This search varies the strain along [110] under uniaxial stress for CsSnIBr2 (P4/mmm). The target band gap is 0.42 eV, within 0.01 eV. Each run is a calculation with r2SCAN in GPAW 26.7.0. The available settings are -2, -1, 0, +1 and +2 %. No other setting can be run.

Start at 0 %. The run gives 0.45 eV. This is too high. The direction is not yet known, so a second run is made at +1 %. It gives 0.48 eV. From the last two runs, a straight line puts the target at about -1.0 %. At -1 %, the closest setting, the run gives 0.42 eV. This matches 0.42 eV within the tolerance. The search stops after three runs.